A crystal with a prescribed work function from among films that contain nickel

Among 16 films that contain nickel, I looked for one with a work function of 4.06 eV within 0.05 eV, calculating the work function with PBEsol in CP2K 2026.2 for one candidate at a time.

The mean nearest-neighbour distance of every candidate is known from earlier calculations and is given in the following table.

```
candidate        crystal structure                    film  mean nearest-neighbour distance (Å)
InNi2(001)                       –  7 Å, Ni at the surface                                 2.40
CoNiSi4(11-20)                R-3m                   7.5 Å                                 2.31
NiAs(11-20)              NiAs type                   7.3 Å                                 2.34
NiCuAgSn(100)               Pmn2_1                   4.3 Å                                 2.52
YNi(001)                      Pnma                   8.2 Å                                 2.57
Ni3BiAs2(10-10)                  –  9 Å, Bi at the surface                                 2.42
Ni3Sn2Sb2(001)                C2/m                  15.4 Å                                 2.58
Ni3As2P(10-10)                   –   9 Å, P at the surface                                 2.35
NiB(001)                      Cmcm                  10.4 Å                                 1.93
NiPdSiGe(110)                 Pmm2                   9.3 Å                                 2.41
Ni3SbAs2(10-10)                  –  9 Å, Sb at the surface                                 2.40
NiPtSi2(100)                Pmn2_1                   5.2 Å                                 2.30
Al2NiCu(110)                P4/mmm                   4.1 Å                                 2.47
V2NiB3(001)                      –  9 Å, Ni at the surface                                 1.94
TaNi2(001)                  I4/mmm                  11.7 Å                                 2.55
NiPdGe2(100)                Pmn2_1                   7.0 Å                                 2.39
```

For films that contain nickel, previous results indicate that the work function is mostly smaller when the mean nearest-neighbour distance is larger. This guided my selection.

I began with YNi(001) and found a work function of 3.15 eV.

That is too low. Moving to a smaller mean nearest-neighbour distance, I calculated NiPtSi2(100), whose mean nearest-neighbour distance is 2.30 Å, and found 4.78 eV.

Drawing a straight line through the two most recent points, I expect the target at a mean nearest-neighbour distance of roughly 2.42 Å. I therefore calculated Ni3BiAs2(10-10), whose mean nearest-neighbour distance of 2.42 Å is the closest left, and obtained 4.11 eV.

The crystal thus meets the criterion, and the search was complete after three runs.